The aim is to find the strain along [010] under uniaxial stress that brings the volume per atom of GaAlSb2 (Cm) to 30.12 Å³, with a tolerance of 0.05 Å³. Runs were done with PBE in GPAW. Apart from -1.5, 0, +1.5 and +3 %, no settings are accessible to the runs.

Starting at 0 %, the result is 29.99 Å³. The value so far is too low. Since stretching a crystal usually gives it more volume, the next run uses +3 %, which gives 30.46 Å³. A linear estimate from the last two runs puts the target at about +0.8 %. The closest setting available, +1.5 %, was used and gives 30.23 Å³. The search ends without a match. The settings 0 % and +1.5 % are neighbours and bracket the target of 30.12 Å³, yet both results lie outside the tolerance. +1.5 % comes closest, giving 30.23 Å³, and linear interpolation places the target at about +0.8 %.